Using VASP with r2SCAN, we screen 11 crystals of space group P-6m2 one by one for a mean nearest-neighbour distance of 2.7254 Å within 0.0300 Å.

The mean atomic mass, already known, is listed for each candidate:

```
candidate   mean atomic mass (u)
AlTl3                        160
TaRuWC                       119
Hf3TiAl2C2                    83
TaAlCo6                       70
TiAlWC                        68
Lu4AsPSe3                    116
SrTaSe2                      107
TiNbCN                        42
Ca2TeSe                       72
Ta2AsP                       117
HgPb5Se2S4                   127
```

For crystals of space group P-6m2, earlier results link a higher mean atomic mass mostly to a larger mean nearest-neighbour distance. This guides the selection.

The calculation begins with AlTl3 and yields 3.1753 Å. To lower the result, the next candidate has a lower mean atomic mass: Lu4AsPSe3 at 116 u, yielding 2.7643 Å. Too high. A lower mean atomic mass is needed, so SrTaSe2 (mean atomic mass 107 u) is calculated, giving 2.7396 Å. The search stops here: this is the crystal sought.